Tuning the density of AlGa4In3As8 (Pm) by changing the share of In replaced by Sc

Suppose we need the density of AlGa4In3As8 (Pm) to be 4.915 g/cm³, to within 0.050 g/cm³. At which share of In replaced by Sc does that happen? Calculations with HSE06 in VASP can tell us. You cannot pick any value you like here. Runs are possible at 0, 33.3, 66.7 and 100 %, and at no other settings.

To begin, a run at 66.7 % yields 4.596 g/cm³.

Since the result is too low and a single run cannot show the direction, we try 0 % next, which gives 5.200 g/cm³.

Using a straight line through the two latest results, the estimate is about 31 %. The closest setting we can use is 33.3 %, and it yields 4.904 g/cm³.

We are now within the tolerance, which ends the search after three runs.

Here is a summary of all the runs, arranged in the order in which they were performed.

| share replaced (%) | density (g/cm³) |
|---|---|
| 66.7 | 4.596 |
| 0 | 5.200 |
| 33.3 | 4.904 |